The question is which of 15 crystals of space group P3m1 that contain sulfur has a minimum direct gap of 1.100 eV, within 0.050 eV. The minimum direct gap is calculated for one candidate at a time with PBE+D3(BJ) in VASP.

Earlier calculations provide the mean nearest-neighbour distance for every candidate. These values are given in the following table.

```
candidate,mean nearest-neighbour distance (Å)
Ga3InSeS3,2.4256
Zn8Se3S5,2.3541
Sn4Se5S3,2.7484
CdPbSeS,2.6684
In8Se7S,2.6461
ZrSnSe3S,2.6606
ZrHfSe3S,2.6322
Zr2SeS3,2.5773
Mo2TeS3,2.4581
Sn5Se9S,2.7134
ZrSn3SeS7,2.5863
ZrSn2Se5S,2.6829
ZrHfSnS6,2.5573
GeSnSeS3,2.5340
AlGa4In3S8,2.4130
```

For crystals of space group P3m1 that contain sulfur, the minimum direct gap is mostly smaller where the mean nearest-neighbour distance is larger, according to earlier results. This relation informs the selection. Beginning with CdPbSeS, the calculation yields a minimum direct gap of 0.322 eV. Because the result lies below the target, the choice falls on a crystal with a smaller mean nearest-neighbour distance, namely AlGa4In3S8 (2.4130 Å). The calculated value is 1.233 eV. The straight line defined by the two most recent results reaches the target at a mean nearest-neighbour distance near 2.4503 Å. Accordingly, Mo2TeS3 is calculated next, its mean nearest-neighbour distance of 2.4581 Å being the closest among those left. The result is 0.981 eV. Joining the last two results by a straight line places the target near a mean nearest-neighbour distance of 2.4368 Å. Among the candidates left, Ga3InSeS3 (2.4256 Å) is the closest, and its calculation yields 1.109 eV. This satisfies the tolerance, so the crystal is the one sought. The search required four runs in total.